# Determination of the biaxial strain in the (001) plane that gives Al4AsP3 (Amm2) a prescribed volume per atom

This entry determines the biaxial strain in the (001) plane at which Al4AsP3 (Amm2) attains a volume per atom of 20.936 Å³, within a tolerance of 0.040 Å³. The calculations use PET-OMat-S and were run in UPET. Calculations can be performed only at the following settings: -3.6, -2.4, -1.2 and 0 %.

The initial run is made at 0 %. It gives 21.507 Å³.

At this stage the result is too high. It is known that stretching a crystal usually gives it more volume, and the search therefore moves to −2.4 %, where the value is 20.953 Å³. This result agrees with the target of 20.936 Å³ within the tolerance, and the search ends after two runs.